A crystal with a band gap of 0.44 eV, within 0.10 eV, is sought among 10 crystals that contain aluminium. One candidate at a time is calculated with PBE in Quantum ESPRESSO. The table below gives the volume per atom of each candidate. All values come from earlier calculations.

```
candidate    structure  volume per atom (Å³)
NbAlO4          I4_1/a                 9.905
ScAl2InN4          R3m                10.354
AlGa2SbN4        P-4m2                13.067
Al2InN3           Immm                10.081
AlInO3          I4/mcm                10.223
Lu2AlGaO6           Cm                11.892
TiAl2Ru          F-43m                14.553
Al5GaP6           Pmm2                20.877
Ti3Al2Cu          P2/m                15.573
LaAl2      cubic Laves                22.541
```

Earlier results are available for crystals that contain aluminium. They show that the band gap mostly falls as the volume per atom rises, so a larger volume per atom points to a smaller band gap. This guides the selection.

Starting with NbAlO4, the result is 2.93 eV. Too high a result calls for a larger volume per atom. The candidate Ti3Al2Cu, at 15.573 Å³, gives 0.00 eV. A linear estimate gives a volume per atom of about 14.722 Å³. Among the remaining candidates, TiAl2Ru comes closest at 14.553 Å³. It gives 0.43 eV. This value is within the tolerance. The search ends with this crystal, after three runs.